## Al2AsP (R3m): finding the strain along [11-20] under uniaxial stress that gives a chosen uniaxial stress

Goal: find the strain along [11-20] under uniaxial stress at which Al2AsP (R3m) has a uniaxial stress of 0.73 GPa (±0.10 GPa). All runs used GFN1-xTB in tblite. Runs are only available at -1.5, -0.75, +0.75 and +1.5 %.

The first run, at -1.5 %, gives -1.44 GPa.

More stretching needs more tensile stress. With the current value too low, that points to -0.75 %, and the run there gives -0.70 GPa.

The last two runs, joined by a straight line, put the target near +0.70 %. The closest available, +0.75 %, gives 0.66 GPa.

That is close enough, so the search stops after three runs.